CdSnO2 (P4mm): setting the lattice parameter a by changing the pressure

At which pressure does the lattice parameter a of CdSnO2 (P4mm) reach 3.841 Å, within 0.001 Å? Calculations with LDA in the unnamed plane-wave code answer this. Only the values 0, 0.5, 1 and 2 GPa can be sampled in the calculations.

The starting point is 0 GPa. It gives 3.856 Å. The last value was too high. It is known that pressure usually shortens the lattice parameters. This points to 0.5 GPa as the next setting. The run gave 3.848 Å. The last two runs, joined by a straight line, point to about 0.94 GPa. At 1 GPa, the nearest available setting, the result is 3.841 Å. This is within the tolerance of the target. The search ends here.